# Finding the biaxial strain in the (0001) plane that gives Ti5CN4 (R-3m) a chosen strain normal to the plane

At which biaxial strain in the (0001) plane does the strain normal to the plane of Ti5CN4 (R-3m) come to -1.546 %, within 0.200 %? I used PET-OMAD-S calculations in UPET to find out. I can only run the calculation at the following settings: -2, -1, +1 and +2 %.

My first run was at -1 %, and the result is 0.781 %.
The current value is too high. From physics, a crystal that is stretched in a plane usually gets thinner across it. The next setting is therefore +1 %, and there the value is -0.777 %.
A straight line through the last two runs reaches the target at about +2.0 %. The nearest setting available is +2 %, which gives -1.518 %.
This is within the tolerance, so I ended the search here.

For reference, I give every run in the table below, in the order of calculation.

| strain (%) | normal strain (%) |
|---|---|
| -1 | 0.781 |
| 1 | -0.777 |
| 2 | -1.518 |